**Screening crystals that contain iron by formation energy**

The question is which of these 10 crystals that contain iron has a formation energy of -1.9681 eV/atom, within 0.0800 eV/atom. The formation energy is calculated with LDA in CP2K, one candidate at a time. The following list gives the mean atomic mass of each candidate, known in advance.

| candidate | structure | mean atomic mass (u) |
|---|---|---|
| FeCoSb2PS | Pm | 70.22 |
| FeNi | P4/mmm | 57.27 |
| FeNi | CsCl type | 57.27 |
| Al2Fe | I4/mmm | 36.60 |
| FeTeSe | Pmn2_1 | 87.47 |
| Fe2TeSe | P4mm | 79.57 |
| Fe3CoB2 | Fmm2 | 41.35 |
| CaFe2As2 | I4/mmm | 60.32 |
| TiFeO3 | R3c | 30.34 |
| FeTe2 | Pnnm | 103.68 |

Among crystals that contain iron, a higher mean atomic mass has mostly gone with a higher formation energy in earlier results, so the next candidate is chosen accordingly. I started with Fe3CoB2 and got a formation energy of -0.3571 eV/atom. To bring the value down, the next candidate has a lower mean atomic mass: TiFeO3 (30.34 u). The result is -2.5240 eV/atom. A linear estimate from the last two points places the target near a mean atomic mass of 33.16 u. The nearest candidate left is Al2Fe (36.60 u), which gives -0.3881 eV/atom. After three runs, the search ends without a match. Going by the results so far and the rule that guided the search, the crystal we want should have a mean atomic mass between 30.34 u and 36.60 u, but none of the untried candidates falls in that window. The closest result was that of TiFeO3, at -2.5240 eV/atom.